## Biaxial strain in the (010) plane and the density of Sc2ZrAs2S2 (Pmmm)

Calculations with LDA in SIESTA show at which biaxial strain in the (010) plane the density of Sc2ZrAs2S2 (Pmmm) comes to 4.895 g/cm³, within 0.020 g/cm³. The calculations can be done at -3, -1.5, 0, +1.5 and +3 % only.

The search begins at -1.5 %, with a result of 4.762 g/cm³.

The current result is too low. Because stretching a crystal usually lowers its density, the search turned to -3 %, which gave 4.891 g/cm³.

The value falls within the tolerance. The search took two runs in all.